The aim here is to find the biaxial strain in its plane at which Ga2BiSbTe6 (single layer) has a mean nearest-neighbour distance of 2.7285 Å, give or take 0.0020 Å. Each run uses PBE in VASP. For this, the options are 0, +1.5, +3 and +6 %, with nothing outside that list.

The search opens with a run at 0 %. The result is 2.7098 Å. +1.5 % comes next, because the value is too low and stretching a crystal usually moves its atoms apart. This run gives 2.7215 Å. The last two runs, joined by a straight line, suggest about +2.4 %. At +3 %, the nearest setting on offer, the result is 2.7325 Å. No setting hits the target. +1.5 % and +3 % are neighbouring settings whose results bracket 2.7285 Å, but neither is within tolerance. The closer one is +3 %, at 2.7325 Å, and a straight line between the two results crosses 2.7285 Å at about +2.5 %.